Using rVV10 in the unnamed code, we calculate the maximum zone-centre phonon frequency without LO shift of 8 crystals of four elements one at a time until we find one at 189.1 cm⁻¹, within 8.0 cm⁻¹.

The candidates and their known mean atomic mass are listed in the table.

| candidate | mean atomic mass (u) |
|---|---|
| ReWTeS3 (P2_1/m) | 99.0 |
| GeBi2Sb2Se7 (P3m1) | 107.2 |
| Pt2TeSeS2 (P3m1) | 110.1 |
| PbBiAsI2 (P-6m2) | 149.0 |
| Nb2PdSe2S4 (C2/m) | 64.3 |
| InB3As2N2 (Pmm2) | 40.6 |
| MnZnBr2Cl2 (C2/m) | 58.5 |
| GaGe2SbTe5 (P3m1) | 108.3 |

Within crystals of four elements, earlier results link a higher mean atomic mass to a lower maximum zone-centre phonon frequency without LO shift in most cases. This relation shapes the choice of candidates.

The first candidate is GaGe2SbTe5, and its maximum zone-centre phonon frequency without LO shift comes out as 159.9 cm⁻¹.

This falls short of the target. A candidate with a lower mean atomic mass is needed, and GeBi2Sb2Se7, with a mean atomic mass of 107.2 u, gives 187.0 cm⁻¹.

With this value inside the tolerance, the search is complete and this crystal is the answer.